Matching a required volume per atom within a set of crystals with the cubic perovskite structure

Among 12 crystals with the cubic perovskite structure, one with a volume per atom of 9.54 Å³ (within 1.00 Å³) is sought. Candidates are calculated one after the other with PBEsol in VASP. Already known for each candidate is the mean atomic mass, as listed here:

| candidate | mean atomic mass (u) |
|---|---|
| KCrH3 | 18.8 |
| KCrCl3 | 39.5 |
| CsCdI3 | 125.2 |
| PrCrO3 | 48.2 |
| CsSrH3 | 44.7 |
| KCdCl3 | 51.6 |
| CsPbCl3 | 89.3 |
| ScBiO3 | 60.4 |
| ScAlO3 | 24.0 |
| RbZnH3 | 30.8 |
| RbMgF3 | 33.4 |
| YAlO3 | 32.8 |

The choice was guided by a trend seen in earlier results for crystals with the cubic perovskite structure: a higher mean atomic mass mostly comes with a larger volume per atom.

Starting with RbZnH3, a value of 11.81 Å³ is found. To bring the result down, ScAlO3 was tried, having a lower mean atomic mass of 24.0 u. It gives 9.42 Å³. The result lies within tolerance, so this is the crystal being searched for.